There are 10 point defects in crystals that contain sulfur to choose from. We want a change in volume per atom of −1.44 %, with a tolerance of 0.20 %. VASP computes one candidate at a time with r2SCAN+rVV10. Earlier calculations give the distance to the site's neighbours of each candidate. The table lists these values.

```
candidate,crystal structure,defect,mean distance to neighbours (Å)
NiPS3,C2/m,25% Mg,2.571
SnS2,CdI2 type,"Pd-doped, cell of 27 atoms",2.413
HfSeS,Cm,16.7% N,2.042
Sn4Se3S5,P3m1,8.33% Bi,2.814
In2SeS,P-6m2,25% Hg,2.642
MoSeS,R3m,25% Cl,2.506
GeSb2S4,R3m,"Se-doped, cell of 28 atoms",2.776
MnPS3,C2/m,"Sn-doped, cell of 30 atoms",2.847
W4TeSe3S4,Pm,12.5% Cr,2.403
WMoSe2S2,P-6m2,"Sb-doped, cell of 24 atoms",2.734
```

For point defects in crystals that contain sulfur, distances to the site's neighbours and changes in volume per atom mostly rise together in earlier results. So a larger distance to the site's neighbours points to a larger change in volume per atom. The choice follows this rule.

Se-doped GeSb2S4 is calculated first. Its change in volume per atom is 1.11 %. The value is too high. We choose NiPS3 with 25% Mg, whose distance to the site's neighbours is smaller, at 2.571 Å. It returns 2.75 %. NiPS3 with 25% Mg breaks the rule of thumb. Its result moved away from the target. The distance to the site's neighbours does not settle the matter alone. We keep searching. Since the value is too high, HfSeS with 16.7% N is tried next for its smaller distance to the site's neighbours of 2.042 Å. It gives −3.33 %. Too low. The next candidate needs a larger distance to the site's neighbours. We take Pd-doped SnS2, at 2.413 Å. The result is −1.50 %. This matches the target of −1.44 %. The crystal sought is found after four runs.